The pressure is sought at which Si3N4 (P6_3/m) has a shortest interatomic distance of 1.720 Å, with a tolerance of 0.001 Å. Calculations with PBE in the unnamed plane-wave code decide the question. The set of permitted settings is restricted to -2, -1, 0, 0.3, 0.7, 1.5, 3, 5, 7.5 and 10 GPa.

A first calculation at 0 GPa returns 1.743 Å. Present result: too high. Relevant relation: pressure usually brings the atoms closer together. Next setting: 1.5 GPa. Result at 1.5 GPa: 1.739 Å. A straight line through the two most recent runs puts the target at roughly 8.63 GPa. The next run uses 7.5 GPa, the closest possible setting, and yields 1.726 Å. The linear estimate based on the last two runs is 10.27 GPa. At 10 GPa, the nearest setting available, the result is 1.720 Å. The deviation from 1.720 Å is within the tolerance. The search is complete after four runs.

A complete record of the runs, in the order carried out, is given below.

```
pressure (GPa)  shortest distance (Å)
0                               1.743
1.5                             1.739
7.5                             1.726
10                              1.720
```